The target is a volume per atom of 14.35 Å³ for RuMo (WC type), to within 0.02 Å³. Runs with PET-OMat-S in UPET at different values of the pressure are used to locate it. The calculations are restricted to the following settings: 0, 2.5, 5 and 7.5 GPa.

Starting at 0 GPa, we obtain 14.74 Å³. Because pressure lowers the volume per atom, a result that is too high tells us which side of the range to try next. We therefore choose 2.5 GPa and obtain 14.59 Å³. A straight line through the last two runs reaches the target at about 6.5 GPa. The nearest available setting is 7.5 GPa, which gives 14.35 Å³. This is within the tolerance of the target, so the search ends here.